Finding the strain along [001] under uniaxial stress that gives Pd3Pt5Si8 (Pm) a chosen volume per atom

The aim is a volume per atom of 14.689 Å³ for Pd3Pt5Si8 (Pm), within 0.008 Å³, and the setting to vary is the strain along [001] under uniaxial stress. Each run is a PBEsol calculation in VASP 6.6.1. Runs are possible at -2, -1, 0, +1 and +2 %, and at no other settings.

My first calculation is at +2 %. It gives 14.856 Å³.

Since the value is too high and stretching a crystal usually gives it more volume, I shift to +1 %. The result there is 14.814 Å³.

A linear estimate based on the last two runs points to about -2.0 %. At -2 %, the nearest available setting, the result is 14.688 Å³.

This is close enough to the target of 14.689 Å³, and the search ends after three runs.